This entry records a search among 10 crystals of space group Imm2 for one with a band gap of 0.95 eV, to within 0.05 eV. Candidates are calculated one after another using G0W0@PBE in VASP. The geometries were not relaxed in these calculations but taken from an earlier relaxation with PBE. The candidates and their known values of the mean atomic mass are listed below.

| candidate | mean atomic mass (u) |
|---|---|
| Al2BAs2P | 40.93 |
| Ga3SbP2 | 65.48 |
| Ga2BAs3 | 62.50 |
| NaNO2 | 17.25 |
| AlGaInP3 | 50.74 |
| AlGaInN3 | 42.26 |
| MgPb2SeS2 | 96.97 |
| AlGaInAs3 | 72.72 |
| B3PN2 | 15.24 |
| Ga3AsP2 | 57.67 |

Among crystals of space group Imm2, a higher mean atomic mass has in earlier results mostly gone with a smaller band gap, and the selection is made accordingly. First, AlGaInN3 was calculated, giving 1.92 eV. As the value is too high, the search moved to a higher mean atomic mass, choosing AlGaInP3 (50.74 u). The calculation gave 2.11 eV. For AlGaInP3, the result moved in the wrong direction. This shows that the mean atomic mass is not all that matters. The search continues with the remaining candidates. As the value is too high, the search moved to a higher mean atomic mass, choosing Ga3SbP2 (65.48 u). The calculation gave 1.17 eV. The straight line through the two latest results met the target at a mean atomic mass of about 68.93 u, and AlGaInAs3, at 72.72 u, was the nearest candidate left. It gave 0.97 eV. This identifies the crystal in question, and no further candidates were examined.